### Lattice parameter a across crystals of space group Fm-3m that contain oxygen: looking for a match to the target

Using rigid-ion Morse in LAMMPS, the lattice parameter a was calculated for one candidate at a time, to find which of 10 crystals of space group Fm-3m that contain oxygen reaches 7.752 Å, within 0.010 Å. The table below gives the mean atomic mass of each candidate, which is known beforehand.

| candidate | mean atomic mass (u) |
|---|---|
| SrCaSn2O6 | 46 |
| Mg2ZrSnO6 | 35 |
| Sr6ZrO8 | 50 |
| Ba2SiGeO6 | 47 |
| Sr2ZrSnO6 | 48 |
| Ca2ZrSnO6 | 39 |
| Ba2ZrSnO6 | 58 |
| BaSrZr2O6 | 50 |
| SrCaZr2O6 | 41 |
| Ba2ZrTiO6 | 51 |

For crystals of space group Fm-3m that contain oxygen, previous calculations suggest a simple rule: where the mean atomic mass is higher, the lattice parameter a is mostly larger. The next candidate is picked accordingly. Starting with Ba2ZrTiO6, the calculated lattice parameter a is 8.185 Å. Since the value is too high, the next candidate should have a lower mean atomic mass. That is Ba2SiGeO6, at 47 u, and it yields 7.756 Å. That matches the target of 7.752 Å, and the search ends with this crystal.